### The strain along [0001] under uniaxial stress at which CoNiGe4 (R-3m) attains a specified transverse strain

The transverse strain of CoNiGe4 (R-3m) is to be brought to −0.16 %, within 0.03 %, by adjusting the strain along [0001] under uniaxial stress. All runs use PBEsol in VASP 6.6.1. Results can be obtained at -1, -0.5, +0.5 and +1 %. Intermediate or additional settings are not available.

At +1 %, the initial calculation yields −0.34 %.

At this stage the result is too low. It is known that a crystal that is stretched in one direction usually shrinks across it. The search therefore moves to +0.5 %, where the value is −0.17 %.

This meets the target within the tolerance. The search concludes after two runs.